Biaxial strain in the (100) plane as a means of setting the in-plane stress of Ba2YCu5S6 (C2/m)

The following runs, performed with PBE in VASP, seek the biaxial strain in the (100) plane that brings the in-plane stress of Ba2YCu5S6 (C2/m) to −1.769 GPa, with a tolerance of 0.200 GPa. Calculations are available only at the following settings: -1.5, -0.75, +0.75 and +1.5 %.

The first run, at +1.5 %, gives 1.631 GPa. So far the result is too high. It is known that more stretching needs more tensile stress. The search therefore moves to +0.75 %, which yields 0.836 GPa. A straight line through the last two runs reaches the target at about −1.71 %. The nearest available setting is −1.5 %, which gives −1.815 GPa. This is close enough to the target of −1.769 GPa to satisfy the tolerance. The search therefore ends, having required three runs.